We look for the share of Lu replaced by In at which LuGaO3 (R3) has a band gap of 2.238 eV. A difference of 0.200 eV is allowed. The runs use PBEsol in VASP 6.6.1. The choice is limited to 0, 25, 75 and 100 %. A run at a setting in between is not possible.

We begin with 0 % and obtain 3.259 eV. The first run used the setting at one end of the range, and its result was too high. Only settings on one side remain. The next run uses 75 % and gives 1.869 eV.

The runs at 0 % and 75 % bracket the target. The next run is at 25 %, in between. The result is 2.678 eV. We end with the pair 25 % and 75 %. They are neighbours, and their results lie on either side of 2.238 eV. Neither is within the tolerance. The closer one is 75 %, at 1.869 eV. Along a straight line between the two results, the target would be reached at about 52 %.